## Pressure and the maximum zone-centre phonon frequency without LO shift of NiHg4 (Im-3m)

The runs below seek the pressure at which NiHg4 (Im-3m) has a maximum zone-centre phonon frequency without LO shift of 222.44 cm⁻¹, within 2.00 cm⁻¹. All of them were carried out with PBEsol in Quantum ESPRESSO. Because runs are possible only at 0, 1.5, 3, 4.5 and 6 GPa, any setting outside this list lies beyond what the data set can address.

Starting at 1.5 GPa, the value obtained is 230.88 cm⁻¹. The result is too high, but one run cannot show which way the setting should change, so the next calculation is done at 4.5 GPa. It gives 248.92 cm⁻¹.

A linear estimate from the last two runs places the target near 0.1 GPa, so the next run is made at the nearest available setting, 0 GPa. It yields 221.79 cm⁻¹. This is within the tolerance of the target, so the search ended here after three runs.